The target is a maximum zone-centre phonon frequency without LO shift of 406.15 cm⁻¹, with a tolerance of 20.00 cm⁻¹. We compute candidates from 15 crystals that contain aluminium one after the other, using SevenNet-0 in SevenNet. The table below lists the volume per atom of each candidate from earlier calculations.

| candidate | volume per atom (Å³) |
|---|---|
| Al5As3P2 (R3m) | 22.379 |
| ScAl4GaN6 (P3m1) | 11.429 |
| PrAlSn (I4_1md) | 26.267 |
| AlGaAuSb3 (Imm2) | 30.472 |
| La2AlGaO6 (R-3) | 11.660 |
| InAlSb2 (P3m1) | 33.248 |
| Y2TiAlO6 (P4/mmm) | 11.090 |
| ScZnAlO4 (R3m) | 11.146 |
| Y2Al3BN6 (Cm) | 11.772 |
| Na2AlNiF7 (Imma) | 12.249 |
| La3AlO6 (P3m1) | 14.818 |
| AlGaIn2Se6 (P-6m2) | 25.425 |
| Al3CoIr2 (C2/m) | 13.147 |
| AlCoNi (P3m1) | 11.784 |
| Al3In2N5 (Immm) | 10.601 |

Among crystals that contain aluminium, a larger volume per atom has mostly gone together with a lower maximum zone-centre phonon frequency without LO shift in earlier results, and the search makes use of this. The first candidate is Na2AlNiF7, and its maximum zone-centre phonon frequency without LO shift comes out as 566.30 cm⁻¹. Too high. Next comes La3AlO6, with a larger volume per atom of 14.818 Å³. We obtain 690.34 cm⁻¹. The rule of thumb fails for La3AlO6, so more than the volume per atom matters here. We go on with the search. Since the result is too high, we go to a larger volume per atom: AlGaIn2Se6, at 25.425 Å³, gives 323.16 cm⁻¹. A straight line through the two latest results points to a volume per atom near 23.028 Å³. Of the candidates left, Al5As3P2 (22.379 Å³) fits best. It gives 405.81 cm⁻¹. The result lies within the tolerance. We take this crystal as the answer and end the search.